# Finding the strain along [010] under uniaxial stress that sets the volume per atom of NiRuWMo (Pmm2)

This search finds the strain along [010] under uniaxial stress for which the volume per atom of NiRuWMo (Pmm2) equals 13.771 Å³ within 0.009 Å³. Calculations: AM05, SIESTA 5.4.2. The search is limited to -1.6, -0.8, 0, +0.8 and +1.6 %. Runs at other settings are not possible.

We start at 0 %. The result is 13.684 Å³. The value so far is too low. Since stretching a crystal usually gives it more volume, the next setting is +0.8 %. It gives 13.730 Å³. A straight line through the last two points gives about +1.51 %. The nearest available setting is +1.6 %. It yields 13.777 Å³. The result meets the tolerance. We stop here.